Matching a wanted density among crystals of the Cu3Au type that contain platinum

This section looks for one among 13 crystals of the Cu3Au type that contain platinum with a density of 20.29 g/cm³, within 0.30 g/cm³. Candidates are calculated one at a time with PBEsol in VASP. The mean atomic mass is already known for all candidates. It is given in the table below.

```
candidate	mean atomic mass (u)
ScPt3	158
HgPt3	196
ZrPt3	169
Pt3Ge	164
FePt3	160
YPt3	169
TaPt3	192
Fe3Pt	91
Al3Pt	69
GaPt3	164
PdPt3	173
GdPt3	186
Pt3Rh	172
```

Earlier results for crystals of the Cu3Au type that contain platinum show that those with a higher mean atomic mass mostly have a higher density. This guides the choice. The first candidate is Al3Pt. Its density comes out as 7.72 g/cm³. The value is too low. So the search moves to a higher mean atomic mass. The next candidate is HgPt3 (196 u), which gives 20.28 g/cm³. This crystal fits. Two runs were made in all.